Finding the thickness of a film with (010) faces that gives WSiGe (Cmcm) the work function I want

The aim is to locate the thickness of a film with (010) faces for which the work function of WSiGe (Cmcm) comes to 4.359 eV within 0.009 eV, using r2SCAN in VASP 6.6.1. These calculations start from structures that had already been relaxed with PBE. The choice is restricted to 4, 8.1, 12.1 and 16.1 Å, since those are the only settings at which runs can be made.

The search begins at 4 Å, which gives 4.532 eV. The first run used the setting at the very end of the range, and its result was too high, so the search continued with the settings on the only side left, beginning with 8.1 Å. It gave 4.399 eV. The change was in the right direction, though not enough of it, so the next run continues to 12.1 Å. The result is 4.390 eV. The last step went the right way but not far enough, so the next run is further on at 16.1 Å, giving 4.354 eV. The result is within the tolerance, which ends the search after four runs.